For SiSn (P3m1), the aim is to find the biaxial strain in the (0001) plane at which the density comes to 4.420 g/cm³, within 0.005 g/cm³, using PBE calculations in GPAW 26.7.0. Within this work, runs are possible at -1.5, -1, -0.5 and 0 % and at no other settings.

Starting at 0 %, the calculation gives 4.386 g/cm³. It is known that stretching a crystal usually lowers its density. With the present value too low, the next run therefore uses -1 %, which yields 4.457 g/cm³. A straight line through the last two runs reaches the target at about -0.48 %. The nearest available setting is -0.5 %, and it gives 4.421 g/cm³. The tolerance is satisfied at this point, which concludes the search.